We have 12 crystals of space group I4/mmm. We want one with a maximum instantaneous d-shell moment of 1.309 μB, give or take 0.070 μB. Each candidate is calculated separately with PBEsol+DMFT in w2dynamics 1.1.5 on the bands of Quantum ESPRESSO 7.5. Keep in mind how the structures were prepared. They were relaxed earlier with r2SCAN. The calculations assume a paramagnet at 600 K.

The next table shows one known value per candidate. It is the maximum lasting d-shell moment, taken from earlier calculations.

```
candidate	max. lasting moment of a d shell (μB)
TaPd2	0.015
Ba2Fe2Se2Br2O	3.863
Ti3Cu4	0.385
Ba3PdO4	0.031
Sr2MoO4	0.869
Pt2Mo	0.346
Al2Ni5Pt	0.185
Zn3Ru	0.199
NbSi2	0.088
Ta2Ru	0.158
Al2FeNi5	2.207
V2In	0.287
```

Earlier work on crystals of space group I4/mmm gives us a hint. If the maximum lasting d-shell moment is larger, the maximum instantaneous d-shell moment is mostly larger as well. We follow this hint when choosing.

We start with Al2FeNi5. The calculation gives 2.499 μB. The result is above what we want. We turn to Ti3Cu4, which has a smaller maximum lasting d-shell moment of 0.385 μB. Its calculation gives 1.700 μB. This result is too high. So we pick a crystal with a smaller maximum lasting d-shell moment. We choose TaPd2, whose maximum lasting d-shell moment is 0.015 μB. It gives 0.814 μB. A straight line through the last two results puts the target at a maximum lasting d-shell moment of about 0.222 μB. Of the remaining candidates, Zn3Ru comes nearest (0.199 μB), and it gives 1.327 μB. That is a match. The crystal meets the target of 1.309 μB, and the search ends after four runs.